## Which share of Cd replaced by Zn gives the target mean nearest-neighbour distance for CdO (rock salt)

To find out which share of Cd replaced by Zn brought the mean nearest-neighbour distance of CdO (rock salt) to 2.23 Å (within 0.01 Å), I did a series of calculations in SIESTA with LDA. Only the settings 0, 25, 50, 75 and 100 % were available for runs, so I could not check anything in between.

The first run, at 25 %, gave 2.28 Å. The value was above the target, but a single run gave no direction, so I tried 75 % as well. That gave 2.18 Å.

Drawing a straight line through the last two results put the target at roughly 50 %, so I ran the closest available setting, 50 %. It gave 2.23 Å. Since that was close enough to 2.23 Å, no further runs were needed.